## Screening crystals of three elements for a target effective electron mass

Using PBEsol in ABINIT, we calculate the effective electron mass of 10 crystals of three elements in sequence until one reaches 0.10 mₑ within 0.02 mₑ. The table lists the band gap for every candidate, taken from previous calculations.

<table>
<tr><th>candidate</th><th>band gap (eV)</th></tr>
<tr><td>YAlO3 (cubic perovskite)</td><td>2.834</td></tr>
<tr><td>Sc5InN6 (P-6m2)</td><td>1.050</td></tr>
<tr><td>TiAg4Se4 (I-42m)</td><td>0.955</td></tr>
<tr><td>SrHfO3 (cubic perovskite)</td><td>3.756</td></tr>
<tr><td>InBN2 (P3m1)</td><td>0.824</td></tr>
<tr><td>Cu2AgI3 (I-4m2)</td><td>0.987</td></tr>
<tr><td>GaIn3N4 (R-3m)</td><td>0.314</td></tr>
<tr><td>Zn2TeSe (Pmn2_1)</td><td>0.796</td></tr>
<tr><td>GaBN2 (P3m1)</td><td>3.323</td></tr>
<tr><td>LuYO3 (P3m1)</td><td>4.194</td></tr>
</table>

Among crystals of three elements, previous calculations indicate that those with a larger band gap tend to have a larger effective electron mass. The search uses this trend. The search begins with GaBN2. Its calculated effective electron mass is 0.38 mₑ. The value is too high. Next comes Sc5InN6, with a smaller band gap of 1.050 eV, giving 0.58 mₑ. Sc5InN6 departs from the rule of thumb, as its result lies further from the target. Factors beyond band gap play a role. Since the value lies above the target, we choose GaIn3N4, a crystal with a smaller band gap (0.314 eV). It returns 0.08 mₑ. This is the crystal sought, and the search ends after three runs.